Matching a target effective hole mass within crystals that contain barium

Among 8 crystals that contain barium, we look for an effective hole mass of 0.762 mₑ, within 0.100 mₑ, by computing one candidate at a time with LDA (VWN) in FLEUR. A preceding relaxation with PBEsol provides the crystal structures used here. Earlier calculations provide the band gap of each candidate, listed in the following table.

| candidate | structure | band gap (eV) |
|---|---|---|
| BaCuSF | P4/nmm | 1.46 |
| BaAgSF | P4/nmm | 1.38 |
| BaMg2Sb2 | P-3m1 | 0.83 |
| BaLiAs | P-6m2 | 0.49 |
| BaHfAl2O6 | P4/mmm | 2.04 |
| BaO2 | I4/mmm | 2.05 |
| Ba2ZrPbO6 | P4/mmm | 0.55 |
| BaF2 | fluorite | 6.58 |

The choice follows a trend from earlier results: among crystals that contain barium, a larger band gap mostly comes with a larger effective hole mass.

Our first calculation, for BaMg2Sb2, gives 0.221 mₑ.

The value falls short of the target. We therefore choose BaCuSF, whose band gap is larger at 1.46 eV, and obtain 0.849 mₑ.

The calculation for BaCuSF gives 0.849 mₑ and thus meets the target.